To find the number of layers at which CuI (P4/nmm) attains a band gap of 3.71 eV, within 0.05 eV, we performed a series of GLLB-SC calculations with GPAW. The crystal structures used in these calculations had been relaxed beforehand with r2SCAN+D3(BJ). Since runs are possible only at 1, 2, 3 and 5 layers, the answer is restricted to these values.

We began at 5 layers, where the calculation yields 3.30 eV.

With the first run at the edge of the range giving too low a value, the search could continue in one direction only, and the run at 2 layers then gave 3.69 eV.

The result is thus within the tolerance, and the search concluded after two runs in total.